Search over biaxial strain in the (001) plane for a given volume per atom of Ni7PdSi4Ge4 (Pm)

This section determines, by MACE-MPA-0 calculations in MACE 0.3.16, the biaxial strain in the (001) plane that brings the volume per atom of Ni7PdSi4Ge4 (Pm) to 13.38 Å³ with a tolerance of 0.02 Å³. Only the settings 0, +0.75, +1.5 and +2.25 % are available for these runs.

The first run, at +1.5 %, gives 13.42 Å³.

It is known that stretching a crystal usually gives it more volume. With the present value too high, the search therefore moves to 0 %, which returns 13.24 Å³.

The runs at 0 % and +1.5 % now bracket the target. A run at the intermediate setting +0.75 % gives 13.33 Å³.

Between the adjacent settings +0.75 % and +1.5 % the result crosses 13.38 Å³, but neither result is within tolerance, so no available setting qualifies. The closest is +1.5 % (13.42 Å³). Interpolating linearly between them gives an estimate of about +1.17 %.